Determination of the biaxial strain in the (0001) plane at which HfAl2 (P6_3/mmc) attains a given mean nearest-neighbour distance

For HfAl2 (P6_3/mmc), the mean nearest-neighbour distance depends on the biaxial strain in the (0001) plane. The aim is to find the setting that gives 2.737 Å within a tolerance of 0.003 Å, and PBE calculations in CP2K are used for this. Calculations can be carried out at the following settings only: -1.6, -0.8, 0, +0.8 and +1.6 %.

A first run is made at 0 %, and a value of 2.751 Å is obtained.

The next setting is fixed by the observation that stretching a crystal usually moves its atoms apart. As the present value is too high, the run is made at -1.6 %. It gives 2.719 Å.

A straight-line estimate from the last two runs gives approximately -0.70 %. The nearest possible setting, -0.8 %, is taken, and a value of 2.735 Å results.

This is within the tolerance, and the search is ended.